The aim is to find, by calculation with PBE in VASP, the strain along [100] under uniaxial stress for which the transverse strain of Y2ZrCdO6 (P2_1/c) equals -0.546 % within 0.070 %. Calculations are available at -3, -1.5, +1.5 and +3 % and at no other settings.

We begin at +1.5 %, where the calculation yields -0.357 %.

The value so far is too high. Since a crystal that is stretched in one direction usually shrinks across it, the next setting is +3 %, which gives -0.715 %.

Both +1.5 % and +3 %, adjacent in the list of settings, give results on opposite sides of the target of -0.546 %, and neither is close enough. The nearer is +3 %, with -0.715 %. Interpolating linearly between them gives about +2.3 %.